Among 9 crystals of space group Immm, one with a volume per atom of 24.87 Å³ is sought. The tolerance is 0.50 Å³. Calculations run one by one with VASP and PBE.

The mean atomic mass of each candidate is already known. The table lists it.

```
candidate    mean atomic mass (u)
Ho6Ni2Sn                    136.2
Ta2NbV2C5                    61.7
Y3Ga9Pt2                     91.7
Zr2NbN3                      52.9
Zr2TiC3                      44.4
Zr3MnNi2Ge6                  73.5
Lu6Co2Sn                    142.9
ErAl6Co6                     52.5
YAl6Fe6                      45.1
```

Earlier results for crystals of space group Immm show a trend. Those with a higher mean atomic mass mostly have a larger volume per atom. This guides the choice of candidate. Candidate one is Zr2TiC3. The calculated value is 12.17 Å³. The result falls short. Next comes Ho6Ni2Sn, with a higher mean atomic mass of 136.2 u. The calculation gives 25.01 Å³. With 25.01 Å³, Ho6Ni2Sn lies within the tolerance. The search is complete after two runs.